## Search over share of Cd replaced by Zn for a target bulk modulus in CdO (zinc blende)

We want to know the share of Cd replaced by Zn at which CdO (zinc blende) has a bulk modulus of 93 GPa, to within 2 GPa. The runs below were done with PBE in VASP 6.6.1. Keep in mind that runs exist for 0, 25, 50, 75 and 100 % only.

Starting at 100 %, we obtain 129 GPa. The first run was made at an extreme setting, and the result was above the target. Only one side of the range is left to try. With 75 % the value is 118 GPa. A linear estimate from the last two runs puts the target near 18 %. We use the closest available setting, 25 %, and get 100 GPa. A straight line through the two latest points meets the target at roughly 6 %, so the next run is at the nearest available setting, 0 %. It yields 92 GPa. That is close enough to the target of 93 GPa, and the search ends after four runs.